To find the pressure that brings the lattice parameter b of SnO (Cmce) to 4.8132 Å (within 0.0200 Å), a series of r2SCAN+D3(BJ) calculations was run in VASP. Runs are available only at 0, 2, 4 and 6 GPa.

A first calculation at 2 GPa returns 5.0272 Å. At this stage the value is too high. Given that pressure usually shortens the lattice parameters, 6 GPa is the setting to try. It returns 4.8234 Å. The result meets the target (4.8132 Å) within tolerance. Search complete.